## Finding a crystal of the required mean nearest-neighbour distance among crystals of three elements

We are looking for a crystal with a mean nearest-neighbour distance of 2.5133 Å, give or take 0.0200 Å, among 14 crystals of three elements. Each candidate is calculated in turn with LDA, using the unnamed plane-wave code.

The mean atomic mass is available for all the candidates, as follows.

```
candidate                  mean atomic mass (u)
BaTiO3 (R3m)                              46.64
NbGe3O8 (Cmmm)                            36.57
BaNbO3 (cubic perovskite)                 55.65
MnNiGe (P6_3/mmc)                         62.09
Si7Ge2C5 (R3m)                            28.71
MnGaNi (P6_3/mmc)                         61.12
Bi2SeO2 (I4/mmm)                         105.79
NbSi3O8 (Cmmm)                            25.43
MnNiSi (P6_3/mmc)                         47.24
BaRuO3 (cubic perovskite)                 57.28
SiPbO3 (cubic perovskite)                 56.66
MnNiSn (P6_3/mmc)                         77.45
BaSiO3 (cubic perovskite)                 42.68
Hf3NbO8 (Cmmm)                            63.03
```

As a guide: in earlier results for crystals of three elements, a higher mean atomic mass usually came with a larger mean nearest-neighbour distance.

1. The calculation for Si7Ge2C5, the first candidate, gives 1.9463 Å.
2. The value falls short, so we pick MnNiSn, with a higher mean atomic mass of 77.45 u. Result: 2.5128 Å.

This crystal meets the target of 2.5133 Å, so no further candidates need checking.